## Share of Si replaced by Sn as a control on the volume per atom of SiO2 (rutile)

The aim here is to find the share of Si replaced by Sn at which SiO2 (rutile) attains a volume per atom of 10.302 Å³, to within 0.200 Å³. The volume per atom is computed with PBEsol in CP2K. No settings other than 0, 25, 50, 75 and 100 % were considered in the runs.

We begin at 0 %, where the calculation yields 7.963 Å³. Starting from an end setting, the search obtained a value below the target, so only settings on the opposite side remain under consideration. Of these, 25 % is taken next and gives 9.103 Å³.

From a linear estimate based on the last two runs, the target should lie near 51 %. A run at the nearest available setting, 50 %, gives 10.314 Å³. The value falls within the tolerance, and the search stops here, having used three runs.